Here the goal is a density of 6.362 g/cm³ for AlCdBiTe (R3m), within 0.030 g/cm³, and the setting to vary is share of Al replaced by Ga. All runs use HISS in the unnamed plane-wave code. Runs were only possible at 0, 33.3, 66.7 and 100 %, so the answer is limited to those points.

I began at 0 % and got 5.994 g/cm³. With the first run at the end of the range already too low, the search could only move one way. Running 66.7 % gave 6.357 g/cm³. That matches 6.362 g/cm³ within tolerance, so the search is done.